Calculations with r2SCAN in the unnamed code were made one candidate at a time to find which of 12 films with (10-11) faces had a minimum direct gap of 3.789 eV, with a tolerance of 0.100 eV. Values of the mean nearest-neighbour distance, known for each candidate from earlier work, are given in the table below.

```json
[
  {"candidate": "ScInO3(10-11)", "crystal structure": "R-3", "film": "13.2 Å", "mean nearest-neighbour distance (Å)": 2.0402},
  {"candidate": "Hf2CN4(10-11)", "crystal structure": "P-3m1", "film": "14.2 Å", "mean nearest-neighbour distance (Å)": 1.7107},
  {"candidate": "Sc2O3(10-11)", "crystal structure": "P-3m1", "film": "10.3 Å", "mean nearest-neighbour distance (Å)": 1.9826},
  {"candidate": "SrTa2O6(10-11)", "crystal structure": "P-31m", "film": "10.4 Å", "mean nearest-neighbour distance (Å)": 1.9677},
  {"candidate": "SrMg2As2(10-11)", "crystal structure": "P-3m1", "film": "6.8 Å", "mean nearest-neighbour distance (Å)": 2.7235},
  {"candidate": "Ag6TeO6(10-11)", "crystal structure": "R-3", "film": "10.0 Å", "mean nearest-neighbour distance (Å)": 2.0570},
  {"candidate": "Zr2Ge4SeO11(10-11)", "crystal structure": "–", "film": "12 Å, Se at the surface", "mean nearest-neighbour distance (Å)": 1.8980},
  {"candidate": "MgGeO3(10-11)", "crystal structure": "R-3", "film": "4.1 Å", "mean nearest-neighbour distance (Å)": 1.8908},
  {"candidate": "TiZnO3(10-11)", "crystal structure": "R-3", "film": "4.2 Å", "mean nearest-neighbour distance (Å)": 1.8814},
  {"candidate": "LiNbO3(10-11)", "crystal structure": "–", "film": "9 Å, O at the surface", "mean nearest-neighbour distance (Å)": 1.8796},
  {"candidate": "MgZn2N2(10-11)", "crystal structure": "P-3m1", "film": "10.2 Å", "mean nearest-neighbour distance (Å)": 2.0478},
  {"candidate": "Zr2Ge4SO11(10-11)", "crystal structure": "–", "film": "12 Å, S at the surface", "mean nearest-neighbour distance (Å)": 1.8907}
]
```

Previous results had indicated that, among films with (10-11) faces, a larger mean nearest-neighbour distance usually meant a smaller minimum direct gap, and candidates were chosen with this in view.

For ScInO3(10-11), the first candidate, the minimum direct gap was 2.981 eV. This was too low, so a crystal with a smaller mean nearest-neighbour distance was taken next: MgGeO3(10-11), whose mean nearest-neighbour distance was 1.8908 Å. It gave 3.751 eV. The crystal examined last was accordingly the one being looked for.